Adjusting share of As replaced by Sb to reach a chosen mean nearest-neighbour distance in AlInAsP (R3m)

I wanted to find the share of As replaced by Sb at which the mean nearest-neighbour distance of AlInAsP (R3m) reaches 2.4915 Å, within 0.0030 Å, using PBE calculations in the unnamed code. In this setup, runs are possible only at 0, 25, 50, 75 and 100 %.

The first run, at 100 %, gave 2.5091 Å. Because the first result was too high at the extreme setting, only one side of the range is left to search. I took 50 % next and obtained 2.4777 Å. The linear estimate from the two latest runs is 72 %. Taking the nearest setting, 75 %, I obtained 2.4922 Å. The result lies within the tolerance of the target, so no further runs are needed.

Below I list the complete set of runs described so far, ordered as they were made.

```
share replaced (%),mean nearest-neighbour distance (Å)
100,2.5091
50,2.4777
75,2.4922
```